The question is which strain along [100] under uniaxial stress brings the uniaxial stress of Ta2W3 (Fmmm) to −2.80 GPa, within 0.50 GPa. Calculations with EAM in LAMMPS answer it. The available settings are -2, -1, +1 and +2 %. No others can be run.

At −2 %, the first result is −5.44 GPa. So far the result is too low. Since more stretching needs more tensile stress, the next setting is +1 %. It gave 2.58 GPa. Fitting a straight line to the last two points puts the target at about −1.0 %. The run at −1 %, the nearest option, gives −2.70 GPa. This meets the target of −2.80 GPa within the tolerance. The search stops after three runs.